**The strain along [11-20] under uniaxial stress at which CdO (wurtzite) reaches a given maximum zone-centre phonon frequency without LO shift**

At which strain along [11-20] under uniaxial stress does the maximum zone-centre phonon frequency without LO shift of CdO (wurtzite) reach 435.4 cm⁻¹, within 0.9 cm⁻¹? Calculations with AM05 in SIESTA answer this. For this question the available settings are -2, -1, 0, +1 and +2 %, and the answer must be drawn from among them.

Starting at 0 %, we find 432.1 cm⁻¹.

This is too low, and a single run does not tell us in which direction to move, so a second run is made at +1 %. It gives 427.9 cm⁻¹.

The last two runs, joined by a straight line, point to roughly -0.8 %. At -1 %, the nearest available setting, the result is 435.9 cm⁻¹.

This is close enough to the target, and no further run is needed.